My aim in this section is to find the biaxial strain in the (0001) plane at which ScAl3O6 (R3) attains a minimum direct gap of 5.324 eV, to within 0.009 eV. The calculations were done with PBEsol, using VASP 6.6.1. The available data are limited to the settings -1.5, -1, -0.5 and 0 %.

I started the search at 0 %, where the value comes out as 5.216 eV. I began at one end of the range of settings, and the result there was too low. All remaining candidates lie on the opposite side, so the second run uses -1 %. It gives 5.353 eV. Since the target is bracketed by the runs at -1 % and 0 %, the next run was at -0.5 %, between the two. The result is 5.318 eV. The result falls within the tolerance, and three runs were enough to reach it.

For reference, I collect every run from this section in the following table, in the order in which they were carried out.

<table>
<tr><th>strain (%)</th><th>minimum direct gap (eV)</th></tr>
<tr><td>0</td><td>5.216</td></tr>
<tr><td>-1</td><td>5.353</td></tr>
<tr><td>-0.5</td><td>5.318</td></tr>
</table>